Calculations with PET-MAD-S 1.6+D3(BJ) in UPET are used to find a suitable biaxial strain in the (001) plane for BaSrHf2O6 (P4/mmm). The target is a strain normal to the plane of -0.563 %. The tolerance is 0.100 %. Calculations are restricted to the settings -3, -1.5, +1.5 and +3 %.

Run one uses -1.5 %. It yields 0.645 %. The value so far is too high. Since a crystal that is stretched in a plane usually gets thinner across it, the next setting is taken from the side this points to. That setting is +3 %. It gives -1.182 %. The last two results define a straight line. This line meets the target at about +1.5 %. The next run uses the nearest setting, +1.5 %, and gives -0.600 %. The target of -0.563 % is reached within the tolerance. The search stops after three runs.

The table that follows gives all runs in the sequence in which they were carried out.

\begin{tabular}{lr}
\hline
strain (\%) & normal strain (\%) \\
\hline
-1.5 & 0.645 \\
3 & -1.182 \\
1.5 & -0.600 \\
\hline
\end{tabular}